Search over biaxial strain in the (0001) plane for GaS (R-3m). Target effective electron mass: 0.472 mₑ within 0.003 mₑ. Each run is an LDA calculation in CP2K. The choice is limited to -2.4, -1.2, +1.2 and +2.4 %. Runs at other settings are not possible.

The first run is at −2.4 %. It gives 0.479 mₑ.

An extreme setting was used for the first run. The value it gave was too high. The search can only move one way from there. +1.2 % came next. It gave 0.162 mₑ.

The target lies between the results at −2.4 % and +1.2 %. The next run is at −1.2 %, between the two. It gives 0.471 mₑ.

This is within the tolerance. The search ends here.